# Searching crystals that contain caesium for a chosen band gap

In this example we search among 13 crystals that contain caesium. The goal is a band gap of 3.0 eV, within 0.2 eV. We run HSE06@PBE calculations in GPAW 26.7.0, one candidate after another. The crystal structures were relaxed before these calculations. This was done with another method, PBE.

We already know the mean atomic mass of each candidate. They are shown in the table below.

| candidate | structure | mean atomic mass (u) |
|---|---|---|
| Cs2TlBiI6 | Fm-3m | 144.06 |
| Cs4NbBiI12 | R-3m | 130.91 |
| CsClO3 | Pmn2_1 | 43.27 |
| Cs7RbPb2Cl12 | R32 | 84.35 |
| CsLaHf2O6 | Amm2 | 72.48 |
| Cs3KBr4 | Im-3m | 94.68 |
| CsSrI3 | P1 | 120.25 |
| CsAsH2O4 | P2_1 | 34.23 |
| CsPbIBr2 | Pmmm | 125.36 |
| Cs4NbAlBr12 | R-3m | 89.47 |
| CsGaSe3 | P2_1/c | 87.91 |
| CsNbO3 | P4mm | 54.76 |
| Cs4NbBiBr12 | R-3m | 99.58 |

For crystals that contain caesium, a higher mean atomic mass mostly goes with a smaller band gap. Earlier results show this. It helps us pick the next candidate.

We start with CsNbO3. The calculation gives 3.5 eV. The result is above what we want. We turn to Cs7RbPb2Cl12, which has a higher mean atomic mass of 84.35 u. Its calculation gives 5.3 eV. The result for Cs7RbPb2Cl12 moved away from the target. This goes against the rule of thumb. So the mean atomic mass is not all that counts. We continue the search. To bring the value down, the next crystal needed a higher mean atomic mass. I took Cs4NbBiI12, with 130.91 u, and the result was 1.4 eV. A linear estimate from the last two results places the target near a mean atomic mass of 111.81 u. The closest remaining candidate is CsSrI3, at 120.25 u, giving 4.5 eV. By a straight line through the last two points, the target lies near 125.41 u in mean atomic mass. CsPbIBr2 (125.36 u) is nearest and gives 3.1 eV. This crystal fits. The search is over.